Calculations with LDA in Quantum ESPRESSO are performed on one candidate at a time to find which of 10 sheets that contain lead has an ionisation energy of 6.462 eV, within 0.080 eV. The calculations were carried out on structures that had already been relaxed with rev-vdW-DF2.

The following table lists the candidates together with their band gap, taken from earlier calculations.

```
candidate	form	band gap (eV)
SnPbO2	4 layers	0.859
PbI2	2 layers	2.231
PbSb2Te4	single layer	0.718
PbO	3 layers	1.660
PbIF	2 layers	1.901
PbHClO	2 layers	2.784
PbSe	4 layers	0.812
Pb2TeSe	single layer	0.800
CdPbBr4	2 layers	2.578
GePbO2	2 layers	1.903
```

Earlier results for sheets that contain lead show that those with a larger band gap mostly have a higher ionisation energy. This trend was used to guide the choice of candidates.

Calculation of PbSe as the first candidate yields 4.718 eV. This result is too low, so a crystal with a larger band gap is taken next: PbI2, with a band gap of 2.231 eV. It gives 6.440 eV. This crystal meets the target within the tolerance and is thus the one being looked for.